We look for the share of Se replaced by S that gives Ga2TeSe (single layer) a band gap of 1.75 eV, within 0.02 eV, using HSE06@PBE calculations in GPAW. All geometries had first been relaxed with PBEsol, a different method from the one used here. The available runs cover 0, 33.3, 66.7 and 100 % and nothing in between.

Starting from 33.3 %, the calculation gives 1.87 eV. That is too high, and a single run does not show which way to go, so a second run follows at 100 %. It gives 1.63 eV. Treating the change between the last two runs as linear, we expect the target near 67 %. The run at 66.7 %, the nearest available, gives 1.75 eV. This result falls inside the tolerance, and the search stops here.

Listed below, in order of execution, are the runs that the text has just walked through.

```
share replaced (%)	band gap (eV)
33.3	1.87
100	1.63
66.7	1.75
```